We look for the crystal among 8 crystals that contain gallium whose band gap is 3.567 eV, within 0.100 eV, and calculate the band gap of one candidate at a time with LDA in GPAW. All calculations start from structures that PBEsol had already relaxed. We already know the mean atomic mass of every candidate and list it below.

| candidate | mean atomic mass (u) |
|---|---|
| GaAu5 (R32) | 175.76 |
| MgGaInO4 (Imma) | 38.98 |
| GaAl3N4 (Cm) | 25.84 |
| GaAl3N4 (P3m1) | 25.84 |
| Ga2PN (Cm) | 46.11 |
| Mn3Ga (Cu3Au type) | 58.63 |
| Ga2SnO4 (Ama2) | 46.02 |
| Ga12BiSb4AsP6 (Cm) | 74.73 |

Earlier results for crystals that contain gallium show that those with a higher mean atomic mass mostly have a smaller band gap, and this guides the choice of the next candidate.

1. First in line is GaAu5, with a calculated band gap of 0.000 eV.
2. That is too low, so the next candidate has a lower mean atomic mass: Ga12BiSb4AsP6, at 74.73 u. It gives 0.000 eV.
3. The value lies below the target, and GaAl3N4 (Cm), with a lower mean atomic mass of 25.84 u, comes next. The calculation yields 3.597 eV.

This matches the target of 3.567 eV, and the search stops after three runs.